### Which biaxial strain in the (100) plane gives Ga5In2As7 (Cm) the mean nearest-neighbour distance we want?

The task is to find the biaxial strain in the (100) plane at which Ga5In2As7 (Cm) has a mean nearest-neighbour distance of 2.4873 Å, within 0.0020 Å. I use r2SCAN in VASP for the calculations. I can only run the calculations at -2.4, -1.2, 0, +1.2 and +2.4 %, so the answer must be picked from these settings.

I begin with 0 %, which yields 2.4763 Å.

With the value too low, I look at what we know: stretching a crystal usually moves its atoms apart. This points me to +1.2 %, and that run gives 2.4864 Å. The result lies within the tolerance, so I am done after two runs.